Tuning the electron affinity of CrClO (single layer) by biaxial strain in its plane

Target: electron affinity of 4.99 eV for CrClO (single layer), within 0.01 eV. Setting to vary: biaxial strain in its plane. Calculations with PBEsol in Quantum ESPRESSO 7.5. Settings are limited to 0, +0.8, +1.6 and +2.4 %. Other values cannot be run.

Initial setting +2.4 %. Got 5.14 eV. The first run used the setting at one end of the range. Its value was too high. Only settings on one side are left, so +1.6 % is next. It gives 5.08 eV. Right direction, not far enough. Next: +0.8 %. It gives 5.01 eV. Closer, still short. Further to 0 %. Result: 4.95 eV. Target 4.99 eV sits between 0 % and +0.8 %. No available setting in between. Neither result is within the tolerance. Closest: +0.8 %, 5.01 eV. Straight-line estimate for the target: about +0.53 %.